Which of the crystals of space group Cm has the formation energy we want

Which of these 10 crystals of space group Cm has a formation energy of -2.594 eV/atom, within 0.090 eV/atom? We'll check them one by one, using LDA in VASP.

First, the mean atomic mass. We already have it for all of them:

```json
[
  {"candidate": "ZnHg3Te2SeS", "mean atomic mass (u)": 129.17},
  {"candidate": "W3Si5Ge", "mean atomic mass (u)": 84.95},
  {"candidate": "Mg6Te3SeS2", "mean atomic mass (u)": 55.98},
  {"candidate": "Ga2Cd3SnO8", "mean atomic mass (u)": 51.67},
  {"candidate": "Cs2Ge2I3Br3", "mean atomic mass (u)": 103.15},
  {"candidate": "AlInO3", "mean atomic mass (u)": 37.96},
  {"candidate": "TaNb5Bi6", "mean atomic mass (u)": 158.28},
  {"candidate": "Sc5SbTe5Se4", "mean atomic mass (u)": 86.69},
  {"candidate": "GaInCd3SnO8", "mean atomic mass (u)": 54.89},
  {"candidate": "ZnBe5O6", "mean atomic mass (u)": 17.20}
]
```

Earlier results on crystals of space group Cm tell us something. Mean atomic masses and formation energies mostly rise together there. A higher mean atomic mass points to a higher formation energy. That guides the search.

1. The first run is ZnBe5O6, and it gives -2.828 eV/atom.
2. Too low. So next we want a higher mean atomic mass. That's Ga2Cd3SnO8, at 51.67 u. It gives -1.755 eV/atom.
3. From the last two points, a straight line gives a mean atomic mass of roughly 24.72 u. AlInO3 is closest among the rest, at 37.96 u. We get -2.550 eV/atom.

That is within the tolerance of the target. So we have found it, after three runs.